Which of 15 films with (010) faces has an electron affinity of 3.59 eV, within 0.10 eV? The electron affinity is calculated with PBE in CP2K, one candidate at a time. The geometries come from an earlier relaxation with PBEsol.

The table lists the band gap of every candidate, taken from earlier calculations.

```
candidate,crystal structure,film,band gap (eV)
Mg2CdO3(010),Immm,6.7 Å,1.902
Nb2O5(010),Pmmn,6.4 Å,1.766
BaSrI2F2(010),P2_1/m,9.1 Å,4.245
BaSr4O5(010),Immm,10.4 Å,2.463
AlGaInN3(010),Cm,8.1 Å,1.122
CaSc2ZrO6(010),P2_1/c,5.1 Å,3.447
YScIn2N4(010),Cm,6.6 Å,0.346
GaBSO2(010),Ima2,18.0 Å,1.174
Al3Ga2P4N(010),Cm,5.6 Å,0.652
Cd2SnO4(010),Pbam,14.9 Å,0.552
AlGaIn3As5(010),Cm,8.4 Å,1.050
CuAgSnSe3(010),Cm,4.1 Å,0.616
Sb4Te3Se3(010),C2/m,6.2 Å,0.000
Si3Ge2Sn(010),Imm2,"4.0 Å, H-capped",1.506
Al2In3SbP4(010),Cm,6.2 Å,0.539
```

Earlier results show a pattern for films with (010) faces. Those with a larger band gap mostly have a smaller electron affinity, which guides the next pick.

Calculated first, AlGaInN3(010) has an electron affinity of 4.23 eV. Too high. Next comes Nb2O5(010), with a larger band gap of 1.766 eV, giving 4.13 eV. That is too high, so a crystal with a larger band gap is next: BaSr4O5(010), at 2.463 eV. It gives 0.96 eV. The last two results, on a straight line, call for a band gap near 1.885 eV. Mg2CdO3(010) comes closest with 1.902 eV and gives 3.07 eV. No match found. The expected band gap runs from 1.766 eV to 1.902 eV, based on the results so far and the search rule. No untried candidate lies in this interval. The nearest result was that of Mg2CdO3(010), at 3.07 eV.